Question: at which pressure does the minimum direct gap of TiSiO4 (F-43m) reach 7.246 eV, within 0.004 eV? Calculations with G0W0@PBE in VASP answer it. The geometries used here were relaxed with PBEsol beforehand. We can run at 0, 1.5, 3 and 6 GPa only.

First run at 0 GPa: 7.160 eV. The opening run took the outermost setting and fell short of the target. This leaves a single direction open. Moving to 3 GPa gives 7.205 eV. The linear estimate from the last two runs is about 5.7 GPa, so the next run is at 6 GPa, the nearest setting: 7.248 eV. The target, 7.246 eV, is reached within tolerance, so the search ends here after three runs.